At which biaxial strain in the (0001) plane does the strain normal to the plane of AlGa3Cu4O8 (P-3m1) come to 0.462 %, within 0.090 %? Calculations with PBE in VASP answer this. Runs are possible at -2.4, -1.2, +1.2 and +2.4 % only.

At −2.4 %, the first calculation gives 0.933 %. The current value is too high. It is known that a crystal that is stretched in a plane usually gets thinner across it. This points the search to −1.2 %, and the run there gives 0.468 %. This result is close enough to 0.462 %, and the search ends after two runs.